The question here is simple: which biaxial strain in the (001) plane gives FeHSe2 (Pnnm) a volume per atom of 14.043 Å³, to within 0.020 Å³? We answer it step by step with PBEsol calculations in VASP. Runs are possible at 0, +0.8, +1.6 and +2.4 %, and at no other settings in between or beyond these.

Our first calculation is at 0 %. The result is 13.617 Å³.

So far the value is too low. Since stretching a crystal usually gives it more volume, the next setting to try is +0.8 %, which gives 13.763 Å³.

If we draw a straight line through the last two results, it meets the target at roughly +2.33 %. We therefore run at +2.4 %, the closest available setting, and get 14.052 Å³.

That is close enough to the target of 14.043 Å³, and we can stop.